This search covered 11 crystals of space group P2_1/m and sought a volume per atom of 14.320 Å³, within 2.000 Å³. Each candidate was calculated individually with PBE using the unnamed plane-wave code.

The table below gives the known mean atomic mass of each candidate.

| candidate | mean atomic mass (u) |
|---|---|
| Ba | 137.3 |
| ZrPdTe3 | 116.1 |
| Mo2Se2S | 76.4 |
| Cu | 63.5 |
| TiRu4 | 90.4 |
| Sr | 87.6 |
| H | 1.0 |
| RbBr | 82.7 |
| ZrO3 | 34.8 |
| AgCl | 71.7 |
| Sb | 121.8 |

Earlier results for crystals of space group P2_1/m showed that those with a higher mean atomic mass mostly had a larger volume per atom. This trend guided the choice of candidates.

We began with ZrPdTe3, which gave 26.506 Å³. This result was too high, so a crystal with a lower mean atomic mass was taken next: TiRu4, with 90.4 u, gave 14.205 Å³. This crystal was accordingly the one sought, and no further candidates were examined after two runs.